We want the biaxial strain in the (111) plane at which the strain normal to the plane of AgBr (rock salt) comes to 1.8 %, give or take 0.2 %, and we are finding it with PET-MAD-S 1.6+D3(BJ) in UPET. For now, the set of settings we can run is limited to -1, -0.5, +0.5 and +1 %.

Starting from +0.5 %, we get -0.8 %.

Our current value is too low, and a crystal that is stretched in a plane usually gets thinner across it. That tells us which side to search, so the next setting was -1 %, giving 1.7 %. This is close enough to the target of 1.8 %, and we stop after two runs.